Crystals of space group P-4m2: search by volume per atom

The task is to find, among 14 crystals of space group P-4m2, one with a volume per atom within 0.900 Å³ of 34.859 Å³. Each candidate requires a separate PBE calculation in the unnamed code. The mean atomic mass of each candidate, known beforehand, is given in the table.

```
candidate  mean atomic mass (u)
C                          12.0
AlIn3As4                   83.9
B2BiAs                     76.4
Mg3CdSe4                   62.7
Zn3CdTe4                  102.4
ZnCdSe4S2                  69.7
Ca2Ge3N                    52.0
B3N                        11.6
MgHgO2                     64.2
Na5ZrO2                    29.8
AlIn5Sb6                  111.0
Ti2CdSb3                   95.6
LiMgCl2                    25.5
HfSi3O8                    32.6
```

In earlier results for crystals of space group P-4m2, the volume per atom mostly rises with the mean atomic mass: a higher mean atomic mass goes with a larger volume per atom. The candidates are chosen accordingly. Calculation begins with MgHgO2, which gives 15.013 Å³. Too low. Next: AlIn5Sb6, with a higher mean atomic mass (111.0 u). Result: 35.358 Å³. With this result the crystal matches the target of 34.859 Å³ within the tolerance, and the search stops.